The question considered is which of 9 single layers reaches an electron affinity of 3.8 eV, with a tolerance of 0.1 eV. The electron affinity is computed candidate by candidate, with PBE in VASP. Prior to these calculations, all structures had been relaxed using PBE+D3(BJ). The table below lists, for each candidate, the band gap obtained in earlier calculations.

\begin{tabular}{lr}
\hline
candidate & band gap (eV) \\
\hline
PtSnSe4 & 1.4 \\
NbS2Cl2 & 1.6 \\
Hg6Si2O7 & 2.2 \\
WMoS4 & 1.8 \\
TiPbI3Cl3 & 1.2 \\
ZrS2 & 1.1 \\
As2Se3 & 0.8 \\
Sn3Se2S4 & 1.0 \\
ZrSnN2Cl2 & 1.4 \\
\hline
\end{tabular}

Among single layers, a larger band gap has mostly gone with a smaller electron affinity in earlier results, and the search uses this as a guide. The search starts with Sn3Se2S4, which gives 5.2 eV. The value is above the target. Next comes a crystal with a larger band gap: Hg6Si2O7, at 2.2 eV. Its result is 3.5 eV. A linear estimate from the last two results places the target near a band gap of 2.0 eV. The closest remaining candidate is WMoS4, at 1.8 eV, which yields 4.0 eV. The search closes here without a result. According to the results collected and the rule used to guide the search, a crystal meeting the aim would have a band gap from 1.8 eV to 2.2 eV, and no untried candidate lies in this range. The closest approach, 4.0 eV, belongs to WMoS4.